### Screening crystals of two elements for a target mean nearest-neighbour distance

We search 9 crystals of two elements for a crystal with a mean nearest-neighbour distance of 1.821 Å, accepting deviations up to 0.020 Å. Each candidate is calculated separately with rev-vdW-DF2 in VASP. For every candidate the mean atomic mass is known in advance, and it is given in the table below.

```
candidate    structure  mean atomic mass (u)
GaP           P6_3/mmc                    50
Nb3Cu             Cmmm                    86
ScN          rock salt                    29
TiH2            rutile                    17
HfS3            P2_1/m                    69
WSe3         ReO3 type                   105
Se2S                C2                    63
GeSn       zinc blende                    96
TiTe2        CdI2 type                   101
```

Since earlier results for crystals of two elements show a larger mean nearest-neighbour distance mostly accompanying a higher mean atomic mass, this relation serves as a guide in the search.

We begin with ScN, and the calculation gives 2.247 Å. This is too high, so the next candidate should have a lower mean atomic mass. We choose TiH2, whose mean atomic mass is 17 u, and obtain 1.810 Å. This lies within the tolerance around the target of 1.821 Å, so this crystal is the one sought, found after two runs.